The question was which of 12 crystals of the CsCl type had a lattice parameter a of 2.98 Å, within 0.01 Å. The lattice parameter a was calculated for one candidate at a time with OFR2 in VASP. The mean atomic mass of each candidate was already known and is listed in the following table.

```
candidate  mean atomic mass (u)
VPt                         123
VRh                          77
FeCo                         57
CuAu                        130
MnFe                         55
CuAg                         86
AuSn                        158
GaCo                         64
CuPd                         85
WMo                         140
VRu                          76
AlRu                         64
```

Previous results for crystals of the CsCl type indicated that the mean atomic mass and the lattice parameter a mostly rose together, with a higher mean atomic mass usually meaning a larger lattice parameter a. This informed the selection. The first candidate was VRh, whose lattice parameter a came out as 3.02 Å. The result was too high. A candidate with a lower mean atomic mass was therefore chosen, GaCo at 64 u, and it gave 2.83 Å. The last two results, joined by a straight line, pointed to a mean atomic mass of about 74 u. The nearest remaining candidate, VRu with 76 u, gave 2.98 Å. The search therefore ended with this crystal, which came within the tolerance of the target.